**Selecting crystals that contain vanadium by formation energy**

Among 12 crystals that contain vanadium, the one sought has a formation energy of -0.274 eV/atom, allowing 0.040 eV/atom. Its formation energy is obtained candidate by candidate with PBE in VASP. Below, the volume per atom of each candidate is given as found in earlier calculations.

| candidate | structure | volume per atom (Å³) |
|---|---|---|
| V2CoRuSi2 | Pmn2_1 | 12.9 |
| Mg7V | I4/mmm | 21.5 |
| TiVWN3 | P3m1 | 9.5 |
| HfTa2NbV2C4 | Pm | 12.3 |
| Ti3VCN | Imm2 | 12.6 |
| TiV2H4 | I4_1/a | 7.6 |
| PrV3Cr | Pbcm | 18.4 |
| V6FeMo6 | R-3m | 14.4 |
| VAl3 | I4/mmm | 14.7 |
| Hf3V2N5 | R-3m | 10.6 |
| VMo3N4 | P-3m1 | 9.8 |
| VWN2 | Pmma | 9.5 |

Earlier results for crystals that contain vanadium show that those with a larger volume per atom mostly have a higher formation energy. This guides the choice among the candidates.

For Ti3VCN, the first candidate, the calculation gives -0.926 eV/atom.

The value is below the target. A candidate with a larger volume per atom, PrV3Cr at 18.4 Å³, gives 0.454 eV/atom.

A straight line through the last two results puts the target at a volume per atom of about 15.3 Å³. Of the remaining candidates, VAl3 comes nearest (14.7 Å³) and gives -0.294 eV/atom.

After three runs, VAl3 is found to meet the target with a result of -0.294 eV/atom.